The aim is to find, among 9 crystals that contain aluminium, one with a minimum optical phonon frequency of 53 cm⁻¹ (tolerance 6 cm⁻¹). Candidates are calculated one by one using LDA in GPAW. The table below lists the bulk modulus of each candidate, taken from earlier calculations.

| candidate | structure | bulk modulus (GPa) |
|---|---|---|
| TiAlCu | I4mm | 144 |
| Al2GaSbAs2 | I-4m2 | 68 |
| AlInO3 | R32 | 218 |
| AlTlAsP | P3m1 | 67 |
| ScAlGaN3 | P3m1 | 256 |
| Al2CoRu | P4/mmm | 216 |
| GaAlAs2 | P-4m2 | 76 |
| Al6SbAs5 | P3m1 | 72 |
| Al2Pt | antifluorite | 145 |

Earlier results for crystals that contain aluminium show that those with a higher bulk modulus mostly have a higher minimum optical phonon frequency, and this guided the choice of candidates.

The first candidate is Al2Pt, with a minimum optical phonon frequency of 242 cm⁻¹.

To bring the value down, a candidate with a lower bulk modulus is needed. AlTlAsP, whose bulk modulus is 67 GPa, gives 50 cm⁻¹.

This crystal meets the target within the tolerance, and the search finished after two runs.